The question was at which pressure the lattice parameter b of BaSrZrHfO6 (P2/m) reaches 4.1718 Å, to within 0.0020 Å. I've tried to answer it with MACE-MPA-0+D3(BJ) calculations in MACE. We can run at 0, 2, 4, 6 and 8 GPa, but not at anything in between or beyond those.

I started at 0 GPa, which gave 4.1972 Å. Because pressure usually shortens the lattice parameters, a value that is too high tells you which side of the range to search. I therefore went to 2 GPa and got 4.1840 Å. Going by a straight line through the two most recent runs, the target should lie near 3.8 GPa. I used the nearest available setting, 4 GPa, which gave 4.1715 Å. That falls within the tolerance, so no further runs were needed.